### Finding a crystal with a target band gap among crystals of two elements

We searched 11 crystals of two elements for one with a band gap of 2.69 eV, to within 0.10 eV. Candidates were calculated one after the other with HSE06 in the unnamed code. We did not relax the structures again. They had already been relaxed with r2SCAN.

We list below the mean atomic mass of all candidates, which is known beforehand.

| candidate | mean atomic mass (u) |
|---|---|
| SnO2 (rutile) | 50 |
| SnSe2 (I-42d) | 92 |
| Zn3P2 (Ia-3) | 52 |
| TaSn2 (I4/mcm) | 139 |
| WO2 (rutile) | 72 |
| MgSe (rock salt) | 52 |
| Ti2C (Fd-3m) | 36 |
| AlP (wurtzite) | 29 |
| TaSi2 (P6_422) | 79 |
| BAs (zinc blende) | 43 |
| CuAg7 (Fm-3m) | 102 |

The choice is guided by earlier results for crystals of two elements: those with a higher mean atomic mass mostly have a smaller band gap. Starting with WO2, we obtain a band gap of 0.00 eV. The value lies below the target. A crystal with a lower mean atomic mass is therefore next: AlP, whose mean atomic mass is 29 u. It gives 2.68 eV. This crystal is the one we were looking for, and the search ends here.